The target is a strain normal to the plane of 0.27 % for WMoSi2C4 (P3m1), within 0.06 %. The corresponding biaxial strain in the (0001) plane is located by a sequence of PBEsol calculations in GPAW 26.7.0. Calculations can be carried out only at -1, -0.5, +0.5 and +1 %.

Starting at +0.5 %, the calculation returns -0.31 %. The current value is too low. It is known that a crystal that is stretched in a plane usually gets thinner across it. The search therefore moves to -1 %, which yields 0.61 %. A linear estimate from the last two runs gives about -0.45 %. Since -0.5 % is the nearest available setting, it is used next, yielding 0.30 %. With this result inside the tolerance, the search ends.

The runs described above are listed below in the order in which they were performed.

```
strain (%)  normal strain (%)
0.5                     -0.31
-1                       0.61
-0.5                     0.30
```